Which of 14 crystals that contain silicon has an effective electron mass of 0.38 mₑ, to within 0.04 mₑ? The effective electron mass is calculated for one candidate at a time, with r2SCAN+D3(BJ) in the unnamed plane-wave code. Earlier calculations have already provided the minimum direct gap for all the candidates, which are listed here.

```
candidate              minimum direct gap (eV)
HfSiS4 (I4_1/amd)                          2.2
ZnGa2SiO6 (I4/m)                           1.5
SiS2 (CdI2 type)                           2.3
Zn2SiGeSe6 (R3)                            0.7
TiCd2SiO6 (Fm-3m)                          1.3
Sc2ZnSiO6 (I4/m)                           2.6
TiSiO4 (Cmmm)                              1.5
ZnSi2H6 (P2_1/c)                           3.2
ZnSiN2 (P3m1)                              1.3
La2MgSiO6 (R-3)                            4.6
SnSiO4 (Cmmm)                              3.1
SiH22C16Br6N2F2 (P-1)                      2.8
SnSiO4 (P-6m2)                             3.6
Mg2HfSiO6 (R3)                             5.7
```

In earlier results for crystals that contain silicon, crystals with a larger minimum direct gap have usually had a larger effective electron mass. The search makes use of this trend. For Sc2ZnSiO6, the first candidate, the calculated effective electron mass is 1.35 mₑ. To bring the value down, we pick a crystal with a smaller minimum direct gap: Zn2SiGeSe6, at 0.7 eV. This gives 0.10 mₑ. The value lies below the target, and the next choice is therefore ZnSiN2, with a larger minimum direct gap of 1.3 eV. Its result is 0.27 mₑ. Too low. A larger minimum direct gap should help, so ZnGa2SiO6 is next, with a minimum direct gap of 1.5 eV. It gives 0.31 mₑ. Since the value is too low, we try HfSiS4, whose minimum direct gap is larger at 2.2 eV. The result is 0.37 mₑ. This crystal meets the requirement, so no further candidates need to be checked.